# Which thickness of a film with (110) faces gives YMg (CsCl type) the mean nearest-neighbour distance we want

So for YMg (CsCl type), we're looking for the thickness of a film with (110) faces where the mean nearest-neighbour distance comes out at 3.2398 Å, within 0.0009 Å. The runs are PBE, done in VASP. We can't pick any setting we like. We can run at 8.1, 10.8, 13.4 and 16.1 Å, and only there.

We start at 16.1 Å. That gives 3.2581 Å. Too high at the extreme setting. So we can drop that end and look only the other way. 13.4 Å is next. The result is 3.2521 Å. Still short of the target. We go further, to 10.8 Å. There it's 3.2479 Å. Good direction. Not enough, though. We push on to 8.1 Å and get 3.2403 Å. That is close enough to 3.2398 Å. The search is done after four runs.